At which pressure does the minimum direct gap of Li2TaNbO6 (R-3) reach 3.061 eV, within 0.008 eV? We answer this with PBE calculations in VASP. The available runs cover 0, 3, 6, 9 and 12 GPa and no other settings.

We start at 0 GPa and obtain 2.947 eV. The first run uses a setting at the end of the available range and gives a value that is too low. Only settings on one side remain, so the next run uses 3 GPa, which gives 2.987 eV.

A straight line through the last two runs reaches the target at about 8.5 GPa. The nearest available setting is 9 GPa, which gives 3.065 eV. The target of 3.061 eV is met within the tolerance, so no further run is needed.